Thickness of a hydrogen-capped film with (110) faces needed for a chosen ionisation energy in SiC (zinc blende)

Which thickness of a hydrogen-capped film with (110) faces brings the ionisation energy of SiC (zinc blende) to 5.071 eV? We accept results within 0.006 eV. Each run is done with GPAW at the PBEsol level. The crystal structures were relaxed beforehand with PBE. The list of possible settings is fixed: 6.2, 10.8, 15.5 and 20.1 Å. Runs at other settings are not possible.

Starting point: 10.8 Å. This gives 4.980 eV. We are below the target. With one point the direction is unclear, so the next run is at 6.2 Å. It yields 5.072 eV. The result falls within the tolerance. The search is done, with two runs in total.